The target is a formation energy of -0.7750 eV/atom, within 0.0600 eV/atom, and the candidates are 11 crystals that contain zinc. Calculations with PBEsol in VASP 6.6.1 are run for one candidate after another. Previous calculations have determined the volume per atom of each candidate. These values are collected in the table below.

```
candidate,structure,volume per atom (Å³)
ZnCu2SnSeS3,C2,20.206
SrZn2Ag2,I4/mmm,20.988
ZnS,zinc blende,19.236
ZnCoSO,P3m1,14.608
Mg2Zn2Te3Se,R3m,29.022
ZnAu2SnTe4,I-42m,30.894
Zn6TeSeS4,R3,21.082
Zn3CuO4,Cm,11.733
Zn3In2GeO8,Cm,11.800
ZrZnO3,I4/mcm,12.326
Zn2CrAu,P4/mmm,14.610
```

The choice of candidates is guided by earlier results for crystals that contain zinc: there, a larger volume per atom mostly comes with a higher formation energy.

For the first candidate, ZrZnO3, the calculation gives -2.2742 eV/atom.

The result is below the target. The search therefore moves to a crystal with a larger volume per atom, ZnAu2SnTe4 (30.894 Å³), which gives -0.1162 eV/atom.

The last result exceeds the target, so Zn6TeSeS4 is calculated next, with a smaller volume per atom of 21.082 Å³. It gives -0.6841 eV/atom.

From the last two points, a straight line predicts a volume per atom of roughly 19.511 Å³. The nearest remaining crystal is ZnS, with 19.236 Å³. It yields -0.8154 eV/atom.

This value matches -0.7750 eV/atom within the tolerance, so this crystal is the one that was looked for.